## Finding a crystal with a wanted work function among films with (100) faces

The task is to find which of 12 films with (100) faces comes to a work function of 6.3 eV, allowing 0.1 eV. The candidates are calculated with PBEsol in Quantum ESPRESSO 7.5, one at a time.

The table below lists the mean nearest-neighbour distance of each candidate, taken from earlier calculations.

| candidate | crystal structure | film | mean nearest-neighbour distance (Å) |
|---|---|---|---|
| TiW(100) | Cmmm | 7.8 Å | 2.6225 |
| TaNbN2(100) | Imm2 | 10.1 Å | 2.1208 |
| TiRuO4(100) | Cmmm | 6.4 Å | 1.8733 |
| NbNi3(100) | I4/mmm | 3.6 Å | 2.4158 |
| Li2CrF6(100) | P4_2/mnm | 9.1 Å | 1.8081 |
| BaNbMnAs2(100) | I-4m2 | 4.0 Å | 2.6032 |
| SrZnCuGe2(100) | I-4m2 | 8.5 Å | 2.5913 |
| Pt2SiGe(100) | Pmn2_1 | 5.4 Å | 2.4038 |
| MnFe6(100) | C2/m | 8.7 Å | 2.3908 |
| RhTe2(100) | Pnnm | 10.8 Å | 2.5708 |
| La2InNi2(100) | P4/mbm | 11.3 Å | 2.6783 |
| TaNbAsP(100) | Imm2 | 6.7 Å | 2.4713 |

For films with (100) faces, previous calculations suggest that a larger mean nearest-neighbour distance usually goes together with a smaller value of the work function. The search made use of this trend. The first candidate is TiW(100), and its work function comes out as 3.8 eV. The value is too low. The next choice is therefore TiRuO4(100), which has a smaller mean nearest-neighbour distance of 1.8733 Å, and its result is 5.7 eV. This is too low, so the next candidate has a smaller mean nearest-neighbour distance: Li2CrF6(100), with 1.8081 Å. It gives 7.8 eV. Taking the results so far together with the rule that guided the search, the crystal we were looking for should have a mean nearest-neighbour distance between 1.8081 Å and 1.8733 Å. None of the remaining candidates falls in that range, so the search ends here without a match. The closest result was that of TiRuO4(100), at 5.7 eV.